**Screening of crystals that contain indium by effective electron mass**

To identify which of 8 crystals that contain indium had an effective electron mass of 0.094 mₑ within 0.020 mₑ, the candidates were calculated individually with PBEsol in VASP. Previously calculated values of the minimum direct gap for the candidates were as follows.

```
candidate          minimum direct gap (eV)
Sc2AlIn2N5 (Cm)                      1.858
Sc2Ga3In3O12 (R3)                    2.517
Al4InBN6 (Cm)                        2.364
Sc5InN6 (Cm)                         1.795
AlIn2P3 (Cm)                         1.315
GaIn3P4 (P-4m2)                      0.705
GaIn2B3N6 (Cm)                       1.436
InAlN2 (I-42d)                       1.370
```

In earlier results for crystals that contain indium, crystals whose minimum direct gap was larger mostly also had a larger effective electron mass. Candidates were chosen with this in mind.

The first candidate was InAlN2, whose effective electron mass came out as 0.174 mₑ. The value lay above the target, so the search moved to a smaller minimum direct gap. For AlIn2P3, with 1.315 eV, the calculation gave 0.108 mₑ. This result identified the crystal that had been sought, after two runs.